### Na2TaNbO6 (Pmm2): setting the change in volume per atom by pressure

This section looks for the pressure that brings the change in volume per atom of Na2TaNbO6 (Pmm2) to -1.906 % within 0.200 %. Each run is a SevenNet-0 calculation in SevenNet. Runs can only be done at the following settings: 3, 6, 9 and 12 GPa.

We start at 9 GPa and get -5.081 %. We are below the target and do not yet know which way to go, so we also run at 6 GPa. That gives -3.657 %. A straight line through the last two runs reaches the target at about 2.3 GPa. The nearest setting available is 3 GPa, which gives -2.010 %. This is within the tolerance of the target, so the search stops here.